# Looking through crystals of space group R-3c for the right volume per atom

Among 9 crystals of space group R-3c, we looked for a crystal whose volume per atom came to 13.371 Å³, to within 0.200 Å³, running MS2 in VASP for one candidate at a time. The table below gave the mean atomic mass of each candidate, known before the search started.

```
candidate  mean atomic mass (u)
Al2O3                     20.39
In2O3                     55.53
YAlO3                     32.78
Ga2O3                     37.49
LaCoO3                    49.17
LaLuO3                    72.38
Sc2O3                     27.58
LaYO3                     55.16
Y2O3                      45.16
```

Among crystals of space group R-3c, earlier results showed a higher mean atomic mass mostly going with a larger volume per atom, and that guided which candidate we picked.

The first candidate was Al2O3, and its volume per atom came out as 8.478 Å³.

Since the result was below the target, we moved to a higher mean atomic mass and took LaCoO3 (49.17 u), which gave 10.950 Å³.

To bring the value up, the next pick had a higher mean atomic mass. It was LaLuO3, whose mean atomic mass was 72.38 u, and the result was 14.636 Å³.

It was too high, so we went for a crystal with a lower mean atomic mass. That was In2O3, at 55.53 u, and it came out at 12.811 Å³.

So this is where the search ended. From the results so far and the rule we followed, the crystal we wanted should have had a mean atomic mass between 55.53 u and 72.38 u, but none of the untried candidates fell in that range. The closest we got was In2O3, at 12.811 Å³, and that was after four runs.